We search 10 crystals that contain niobium for a minimum direct gap of 0.455 eV. The tolerance is 0.070 eV. Candidates are calculated one after the other with LDA in VASP 6.6.1. Structural relaxation was done separately, with PBE+D3(BJ). For each candidate, the known mean atomic mass is given below.

| candidate | structure | mean atomic mass (u) |
|---|---|---|
| Li2NbPS6 | R3 | 33.0 |
| NbSe2Br2 | P-1 | 82.1 |
| NaNbCl6 | P2_1/c | 41.1 |
| NbS2Cl2 | C2/m | 45.6 |
| NbCl5 | P2_1/c | 45.0 |
| NbBiBr8 | C2/m | 94.1 |
| NbReSe2S2 | Cm | 83.5 |
| NbReWS6 | Cm | 72.8 |
| NbBiI8 | C2/m | 131.7 |
| Nb2Mo2O11 | R-3m | 36.9 |

Earlier results for crystals that contain niobium show that a higher mean atomic mass mostly goes with a smaller minimum direct gap. This guides the choice. A first calculation, for NbReSe2S2, gives 1.225 eV. Since the value is too high, we try NbBiI8. Its mean atomic mass of 131.7 u is higher. The result is 0.356 eV. Since this is too low, a crystal with a lower mean atomic mass is taken next: NbBiBr8, with a mean atomic mass of 94.1 u, which gives 0.408 eV. The tolerance is met. The search is complete after three runs.